For Ta3VO10 (Pm), I'm looking for the biaxial strain in the (001) plane that gives a band gap of 1.44 eV ± 0.01 eV, using LDA in the unnamed plane-wave code. Calculations were possible at 0, +1.2, +2.4 and +3.6 %, and at no other settings.

At 0 % the result is 1.50 eV.

The value from the first run is too high, and that run used the end setting of the range. So the only settings worth trying are on the opposite side. With +2.4 % the result is 1.44 eV. This one is inside the tolerance, and the search ends with two runs.